The question here is which pressure brings the lattice parameter c of GaInN2 (P4/mmm) to 4.399 Å, within 0.006 Å. I ran PBEsol+D3(BJ) in GPAW 26.7.0 to find it. The available runs cover 0, 5, 10 and 20 GPa and nothing in between.

My first calculation is at 10 GPa. It gives 4.372 Å.
With the value too low, I used what is known from physics: pressure usually shortens the lattice parameters. That pointed me to 5 GPa, and the run gave 4.401 Å.
This lies close enough to the target of 4.399 Å, and I stopped after two runs.
An interpolation between the runs puts exactly 4.399 Å at about 5.34 GPa.